Using PBE in CP2K, I looked for the pressure at which the density of CaLaTi2O6 (Fm-3m) equals 5.252 g/cm³ to within 0.008 g/cm³. The settings available to me were limited to 0, 1.5, 3, 4.5 and 6 GPa.

I began with 0 GPa, which gives 5.088 g/cm³.
So far the value was too low. It is well established that pressure raises the density, so the next setting to try was 3 GPa, and it gave 5.170 g/cm³.
The linear estimate from the last two runs is about 6.0 GPa. The nearest setting I can use is 6 GPa, which gives 5.248 g/cm³.
Since this is within the tolerance, there was no need for another run.

For completeness, here are all the runs described above, in the order I made them.

```
pressure (GPa)  density (g/cm³)
0                         5.088
3                         5.170
6                         5.248
```